This section determines the biaxial strain in the (010) plane that brings the minimum direct gap of Bi2Sb2Te3S3 (Cm) to 0.583 eV, to within 0.010 eV, using PBE+D3(BJ) as implemented in VASP 6.6.1. Calculations are available only at the settings -2, -1, 0, +1 and +2 %.

Starting at 0 %, the calculation produces 0.478 eV. Since the result is too low and its dependence on the setting is not yet known, a second calculation is made at −1 %, giving 0.403 eV. The last two results, joined by a straight line, point to about +1.4 %. Since the nearest available setting is +1 %, the next run is made there. It gives 0.536 eV. A linear estimate from the last two results places the target near +1.7 %. The closest setting that can be used is +2 %, and it yields 0.577 eV. This meets the target of 0.583 eV within the tolerance, and the search concludes after four runs.